# Search among crystals that contain nitrogen for a chosen formation energy

Question: which of 14 crystals that contain nitrogen has a formation energy of −0.9952 eV/atom, within 0.0600 eV/atom? Method: PET-OMat-S in UPET 0.3.1, one candidate per run.

For each candidate, the mean nearest-neighbour distance is known from earlier calculations. The values follow.

\begin{tabular}{lrr}
\hline
candidate & structure & mean nearest-neighbour distance (Å) \\
\hline
Sc2CuSiN4 & P-6m2 & 1.957 \\
Co3InN & Pm-3m & 2.085 \\
Nb4BP2N & P-3m1 & 2.339 \\
HfNb3N4 & R-3m & 2.225 \\
Ge4P5N3 & R3 & 1.932 \\
La2Mn2N3Cl3 & P-6m2 & 2.293 \\
ZrMo2CN2 & P3m1 & 2.180 \\
Si2GeN4 & Cc & 1.762 \\
TiMoN2 & R-3m & 2.126 \\
ScAlN2 & Pm & 2.101 \\
HfSn2N4 & P2\_1/m & 2.055 \\
Hf2RuWN4 & Pmmm & 2.206 \\
TiWCN & P3 & 2.043 \\
Zr2Hf2TiN5 & R-3m & 2.240 \\
\hline
\end{tabular}

Within crystals that contain nitrogen, the formation energy is mostly lower where the mean nearest-neighbour distance is larger. Earlier results show this trend. It guides which candidate comes next.

HfSn2N4 is calculated first. It gives −0.3557 eV/atom.

This is too high. A crystal with a larger mean nearest-neighbour distance is next: Zr2Hf2TiN5, with 2.240 Å. It gives −1.7984 eV/atom.

By a straight line through the last two results, the target lies at a mean nearest-neighbour distance of about 2.137 Å. Among those not yet calculated, TiMoN2 is closest, with 2.126 Å. Its result is −0.9810 eV/atom.

The crystal meets the target. No further candidates are needed.